The task is to find the biaxial strain in the (001) plane at which LiBO2 (I-42d) has an elastic constant C13 of 119 GPa, within 1 GPa, using PBEsol calculations in Quantum ESPRESSO 7.5. The search is confined to -0.75, 0, +0.75 and +1.5 %, as these are the only settings at which runs can be made.

At -0.75 %, the starting point, the result is 135 GPa. With the first run at a limit of the range and its value too high, the remaining candidates all lie on one side. Trying 0 % next gives 129 GPa. The last two points, joined by a straight line, suggest about +1.25 %. Taking the nearest setting, +1.5 %, the result is 119 GPa. With that, the target of 119 GPa is met within the tolerance after three runs.

Laid out in order, the runs described above look like this.

| strain (%) | C13 (GPa) |
|---|---|
| -0.75 | 135 |
| 0 | 129 |
| 1.5 | 119 |